**Finding the pressure that gives Si3GeSnC3 (P3m1) the right change in volume per atom**

The question is which pressure gives Si3GeSnC3 (P3m1) a change in volume per atom of -5.390 %, within a tolerance of 0.200 %. Each step is a calculation with LDA, carried out in VASP 6.6.1. Runs are available at 3, 6, 9 and 12 GPa and at no other settings.

A first calculation at 3 GPa yields -1.962 %. The search began at the edge of the range, where the result turned out too high. That narrowed the options to settings on one side only, and the following run, with 6 GPa, gives -3.714 %. A linear estimate from the last two runs points to roughly 8.9 GPa, so the next run uses the nearest available setting, 9 GPa, and yields -5.300 %. This is within the tolerance of the target value, so no further runs are needed.